For MgO (rock salt), we vary the biaxial strain in the (001) plane until the band gap matches 4.175 eV to within 0.020 eV, calculated with WC in FLEUR. Prior relaxation of the structures used PBE. Calculations are available only at -1.6, -0.8, 0, +0.8 and +1.6 %.

The first run, at 0 %, gives 4.382 eV. This is too high, and one run does not show which direction lowers it. A second run at +0.8 % gives 4.273 eV.

Linear estimation from the two latest runs gives about +1.52 %. The nearest available setting is +1.6 %, which returns 4.162 eV. This value falls inside the tolerance, which concludes the search.